Target: a maximum atomic spin moment of 1.091 μB for VBiTe4 (P2/m), within 0.005 μB. Calculations with PBE in GPAW search over biaxial strain in the (001) plane. Structural relaxation used a different method, PBEsol. Only the settings -3.6, -2.4, -1.2 and 0 % are available for runs.

The search starts at 0 % and gets 1.155 μB.

The first run used the extreme setting and gave a value that is too high, so only settings on one side remain. The next is -2.4 %, which gives 1.091 μB.

The result lies within tolerance, and the search is complete after two runs.